The aim is to find the strain along [1-100] under uniaxial stress at which the volume per atom of WS2 (R3m) reaches 17.719 Å³, within 0.010 Å³. Calculations with r2SCAN+D3(BJ) in the unnamed code are used to answer this. Runs can be performed at -2.4, -1.6, -0.8 and 0 %, and at no settings in between.

We start at 0 %, where the calculation yields 17.961 Å³. At this point the result is too high. It is known that stretching a crystal usually gives it more volume. This points the search toward -0.8 %, where the value is 17.878 Å³. According to a straight line through the previous two runs, the target lies at about -2.33 %. At -2.4 %, the setting closest to this, the calculation gives 17.712 Å³. The result lies within the tolerance, and the search is complete after three runs.